Among 9 crystals of space group R-3m, we look for a maximum zone-centre phonon frequency without LO shift of 292.3 cm⁻¹, within 20.0 cm⁻¹. Calculations with SevenNet-l3i5 in SevenNet 0.13.0 test the candidates one after another. Below is the bulk modulus of each candidate, taken from earlier calculations.

| candidate | bulk modulus (GPa) |
|---|---|
| NbCrN2 | 225 |
| Zr2NO | 226 |
| NaTaAs2 | 43 |
| Al2BiP | 67 |
| Al2Cu3Ru3 | 163 |
| Hf4TiC5 | 242 |
| Co2Ni2Pd | 191 |
| Al4Co | 98 |
| Ge3Sn3N8 | 180 |

Among crystals of space group R-3m, a higher bulk modulus mostly goes with a higher maximum zone-centre phonon frequency without LO shift. Earlier results show this. We use it to pick the next candidate.

Candidate one is NbCrN2. Its calculated maximum zone-centre phonon frequency without LO shift is 597.7 cm⁻¹. Too high. We move to a lower bulk modulus and pick Al4Co (98 GPa). The result is 365.6 cm⁻¹. A straight line through the last two results puts the target at a bulk modulus of about 58 GPa. Of those left, Al2BiP comes nearest, at 67 GPa. It gives 276.8 cm⁻¹. Close enough. This is the crystal with a result near 292.3 cm⁻¹, and no more candidates are needed.